Question: at which biaxial strain in the (0001) plane does the density of Hf2Ti2CN3 (R3m) reach 9.66 g/cm³, within 0.02 g/cm³? Calculations with PET-OMat-S in UPET answer it. Runs are available only at -1, 0, +1 and +2 %.

The search starts at -1 %. The result is 9.78 g/cm³. So far the value is too high. The search moves to +1 % because stretching a crystal usually lowers its density. Result: 9.53 g/cm³.

By a straight line through the last two results, the target lies near 0.0 %. So the next run is at 0 %. It gives 9.65 g/cm³. This is within the tolerance. The search ends.